We look for the biaxial strain in the (100) plane that brings the strain normal to the plane of AlAgTe2 (I-42d) to 4.06 % within 0.40 %, calculating with PBEsol in GPAW 26.7.0. We can perform runs at -3, -1.5, +1.5 and +3 %, but at no other settings.

At +3 %, the starting point, the calculation gives -3.91 %. The present result is too low, and a crystal that is stretched in a plane usually gets thinner across it. This points to -1.5 % as the next setting. There the value comes out at 1.93 %. From the last two results a linear estimate of -3.1 % follows. The nearest available setting to this is -3 %, which gives 3.85 %. This value satisfies the tolerance, so the protocol stops at this point.